The aim here is to find the biaxial strain in the (0001) plane at which the volume per atom of AlIn3O6 (R3) reaches 11.730 Å³, within 0.020 Å³. This is done with calculations using MACE-MPA-0 in MACE 0.3.16. Calculations can only be carried out at the following settings: -1.2, 0, +1.2 and +2.4 %.

The first run, at 0 %, gives 11.900 Å³. The current result is too high. From physics it is known that stretching a crystal usually gives it more volume. Following this, the next run used -1.2 % and gave 11.739 Å³. This is within the tolerance of the target, so the search ends here.